AlInCO (P3m1): finding the biaxial strain in the (0001) plane that gives the wanted volume per atom

I looked for the biaxial strain in the (0001) plane that gives AlInCO (P3m1) a volume per atom of 13.676 Å³, allowing 0.040 Å³ either way. The calculations use PBEsol in VASP. The available runs cover -2.4, -1.2, 0, +1.2 and +2.4 % and nothing in between.

The first run, at -2.4 %, gives 13.267 Å³. At this point the value was too low, and it is known that stretching a crystal usually gives it more volume. Following that, I tried -1.2 %, which gave 13.479 Å³. By a linear estimate from the last two runs, the target lies near -0.1 %. I run the closest available setting, 0 %, and get 13.682 Å³. That is close enough, so no further runs were needed.